Which of 10 crystals that contain tantalum has a formation energy of -2.70 eV/atom, within 0.10 eV/atom? We calculate the formation energy with MACE-MPA-0 in MACE, one candidate at a time.

Here is the mean nearest-neighbour distance of each candidate, as found in earlier calculations.

<table>
<tr><th>candidate</th><th>mean nearest-neighbour distance (Å)</th></tr>
<tr><td>TaO2 (rutile)</td><td>2.000</td></tr>
<tr><td>Ta2Si (CdI2 type)</td><td>2.523</td></tr>
<tr><td>BaTaPO2 (P4/mmm)</td><td>2.359</td></tr>
<tr><td>Hf2TiTaN4 (P2/m)</td><td>2.204</td></tr>
<tr><td>ZrHfTaN3 (P-3m1)</td><td>2.240</td></tr>
<tr><td>Ti2Ta2Si3Ge (Pmm2)</td><td>2.544</td></tr>
<tr><td>TaAl2Ni (I-4m2)</td><td>2.682</td></tr>
<tr><td>Ta4AlTe4Se4 (F-43m)</td><td>2.578</td></tr>
<tr><td>Li2TaNbO6 (C2/m)</td><td>2.002</td></tr>
<tr><td>Ta2AlN3 (P-6)</td><td>2.073</td></tr>
</table>

Earlier results for crystals that contain tantalum link the two properties: a larger mean nearest-neighbour distance mostly comes with a higher formation energy. This holds for crystals that contain tantalum, and we use it to guide the choice.

First candidate: Ti2Ta2Si3Ge. Its formation energy is -0.37 eV/atom. This is too high, so we go to a crystal with a smaller mean nearest-neighbour distance. That is TaO2, with 2.000 Å. Its result is -2.74 eV/atom. The search is over after two runs: this crystal is the one we were looking for.